Using G0W0@PBE in VASP, we calculate the band gap of 15 crystals that contain cadmium one by one until we find a value within 0.10 eV of 2.43 eV. Keep in mind that the geometries come from an earlier relaxation with PBEsol.

We already have the mean atomic mass for all candidates, as listed here.

| candidate | structure | mean atomic mass (u) |
|---|---|---|
| MgCdTe2 | R3m | 97.98 |
| ZnCdSn2O6 | R3 | 51.12 |
| ZrCdO3 | R32 | 50.33 |
| Cd2SeS | P3m1 | 83.96 |
| CdHClO | P6_3mc | 41.22 |
| CdSiO3 | Cm | 37.70 |
| ZnBeCdTe3 | P3m1 | 94.93 |
| SrCd2As2 | P-3m1 | 92.46 |
| ZnCd2Se3 | P3m1 | 87.85 |
| MgCdF4 | P4/mmm | 35.45 |
| Mg2CdN2 | P-3m1 | 37.81 |
| CdHBrO | P6_3mc | 52.33 |
| CdZnS2 | P-4m2 | 60.48 |
| ZnCd2HgS4 | P3m1 | 77.38 |
| MgZnCd2S4 | P3m1 | 55.34 |

Earlier results for crystals that contain cadmium show that those with a higher mean atomic mass mostly have a smaller band gap. We use this to guide the choice of the next candidate.

1. We start with ZnCdSn2O6. It gives 2.56 eV.
2. Too high. We move to a crystal with a higher mean atomic mass, namely CdHBrO (52.33 u), which gives 3.34 eV.
3. CdHBrO did not follow the rule of thumb and moved the result away from the target. We continue, keeping in mind that mean atomic mass is not the whole story. Since the value is too high, the next choice is CdZnS2, whose mean atomic mass of 60.48 u is higher. It yields 2.40 eV.

This crystal meets the target of 2.43 eV within the tolerance, so it is the one we were looking for, found after three runs.